**Screening of crystals that contain hafnium for formation energy**

The aim is to find, among 13 crystals that contain hafnium, one with a formation energy of -0.7041 eV/atom to within 0.1000 eV/atom. Candidates are calculated one after another using PBE in Quantum ESPRESSO. The mean atomic mass is already known for every candidate and is listed below.

```
candidate,mean atomic mass (u)
Zr2HfTi3N6 (P3m1),49.0
ZrHfTiGeO8 (Pmmm),43.2
Hf3CN2 (Immm),95.9
HfPbO3 (cubic perovskite),86.7
HfNi2Si2 (I4/mmm),70.4
HfNbSiC (R3m),77.9
Hf2SiGeO8 (C2/m),48.8
HfVAlC (P-3m1),67.1
HfNb4N5 (I4/mmm),62.0
Zr2HfAl (Heusler),97.0
LuHfNbAl (Pmm2),118.3
HfSi3O8 (C2),32.6
Hf3GeO8 (Cm),61.3
```

Guided by earlier results for crystals that contain hafnium, in which a higher mean atomic mass mostly came with a higher formation energy, the search picks its candidates accordingly.

As a starting point, Zr2HfTi3N6 is calculated, giving a formation energy of -1.7059 eV/atom. The value is below the target. Moving to a higher mean atomic mass, the search turns to HfNi2Si2 (70.4 u), which gives -0.7644 eV/atom. That crystal meets the target of -0.7041 eV/atom, and the search stops here.